ADP calculations in LAMMPS 22 Jul 2025 locate the pressure that gives Nb (bcc) a density of 9.3 g/cm³, within 0.1 g/cm³. We can run calculations only at 0, 5, 10 and 15 GPa.

The search begins at 0 GPa, which gives 8.7 g/cm³. The current result is too low, and pressure raises the density. The search therefore tries 10 GPa next and obtains 9.1 g/cm³. A linear estimate from the last two results points to roughly 15.0 GPa, so the next run goes to 15 GPa, the closest available setting, and returns 9.3 g/cm³. The result lies within the tolerance, which ends the search after three runs.